# Adjusting the pressure to set the lattice parameter a of TiRu (CsCl type)

We determine, through calculations with PBE in GPAW 26.7.0, the pressure at which the lattice parameter a of TiRu (CsCl type) equals 3.0714 Å within 0.0010 Å. Runs were possible at 0, 2, 4 and 6 GPa and at no other settings, which limits the question to these points.

At 4 GPa, the initial run gives 3.0624 Å. The value so far was too low. Because pressure usually shortens the lattice parameters, the next run used 0 GPa, which gave 3.0809 Å. From the last two runs, a linear estimate puts the target at roughly 2.1 GPa. At 2 GPa, the closest setting available, the result is 3.0714 Å. The result falls within the tolerance, which ends the search after three runs.